I search 10 crystals of space group Imm2 for a transverse speed of sound of 3.39 km/s, allowing 0.05 km/s. One candidate at a time, I compute the transverse speed of sound with PET-MAD-S 1.6 in UPET.

From earlier calculations, the candidates have the following mean nearest-neighbour distances.

```
candidate	mean nearest-neighbour distance (Å)
HfTaNbC3	2.2399
Si7GeSn2	2.4278
Al4GaP4N	2.1899
Ga3Sb2As	2.5300
Al3Sb2As	2.5437
Ge3Sn2C	2.2329
Nb2AsP	2.5615
ZrHf4C4N	2.2905
Si2Ge3Pb	2.4530
In3Sb2As	2.7102
```

In earlier results for crystals of space group Imm2, the transverse speed of sound is mostly lower when the mean nearest-neighbour distance is larger. This tells me which candidate to try.

For Si2Ge3Pb, my first candidate, I obtain 2.55 km/s. Since that falls short, I pick ZrHf4C4N, with the smaller mean nearest-neighbour distance of 2.2905 Å. Its result is 3.83 km/s. To bring the value down I need a larger mean nearest-neighbour distance, so I calculate Si7GeSn2 (2.4278 Å) and find 3.42 km/s. This crystal meets the requirement, and the search ends.